At what strain along [100] under uniaxial stress does MgZnO2 (C2/m) reach a volume per atom of 9.87 Å³, within 0.01 Å³? I worked it out with MACE-MPA-0 calculations in MACE 0.3.16. I can only run the calculations at -3.6, -2.4, -1.2 and 0 %, so the answer has to come from one of those settings.

First I tried 0 %. That gives 9.93 Å³.

At this point the value is too high. Since stretching a crystal usually gives it more volume, I moved to −1.2 %, which gave 9.87 Å³.

That is within the tolerance, so I stopped there.